The question addressed here is at which share of Sn replaced by Zr the formation energy of TiSn3S8 (R-3m) reaches −1.471 eV/atom, within 0.070 eV/atom. It is answered by optB86b-vdW calculations in VASP 6.6.1. Only the settings 0, 33.3, 66.7 and 100 % are accessible to the calculations.

The search begins at 100 %, where the value is −1.647 eV/atom.

The search began at an extreme of the available settings. The value obtained there was too low, which leaves only settings on one side. Of these, 66.7 % is taken next and gives −1.311 eV/atom. No available setting meets the tolerance. The neighbouring settings 66.7 % and 100 % bracket the target of −1.471 eV/atom, and of these 66.7 % comes closest, with −1.311 eV/atom. Interpolating linearly between them gives an estimate of about 83 %.